One at a time, 10 crystals with the zinc-blende structure are calculated with r2SCAN in VASP until one has a linear thermal expansion coefficient at 300 K of 3.4 ×10⁻⁶/K, within 0.1 ×10⁻⁶/K. Each candidate has a known Debye temperature from earlier calculations. They are as follows.

| candidate | elastic Debye temperature (K) |
|---|---|
| TiN | 673.3 |
| InAs | 247.8 |
| AlAs | 407.4 |
| SiC | 1196.2 |
| SiGe | 476.1 |
| MgTe | 198.2 |
| GeC | 747.6 |
| BN | 1939.5 |
| GaAs | 343.8 |
| GaP | 451.4 |

In earlier results for crystals with the zinc-blende structure, the linear thermal expansion coefficient at 300 K was mostly smaller where the Debye temperature was higher. This rule, limited to crystals with the zinc-blende structure, informs the selection.

The first candidate is InAs, with a linear thermal expansion coefficient at 300 K of 5.4 ×10⁻⁶/K.

Too high. The next candidate should have a higher Debye temperature, so SiC (1196.2 K) is tried. It gives 2.3 ×10⁻⁶/K.

A straight line through the last two results puts the target at a Debye temperature of about 859.7 K. Of those left, GeC comes nearest (747.6 K) and gives 3.4 ×10⁻⁶/K.

This is the crystal in question, and the search ends.